The task is to find the pressure that gives KNaNiF4 (I4mm) a lattice parameter b of 5.475 Å, to within 0.010 Å. The lattice parameter b is calculated with PET-OMat-S in UPET. Only the settings 0, 2.5, 5 and 7.5 GPa can be computed.

A first calculation at 0 GPa gives 5.683 Å. The value so far is too high. It is known that pressure usually shortens the lattice parameters. The next setting is therefore 2.5 GPa, on the side this points to. It gives 5.604 Å. The last two runs define a straight line. It meets the target at roughly 6.6 GPa, so the next run is at 7.5 GPa. The value is 5.481 Å. The result falls within the tolerance around the target. The search is complete after three runs.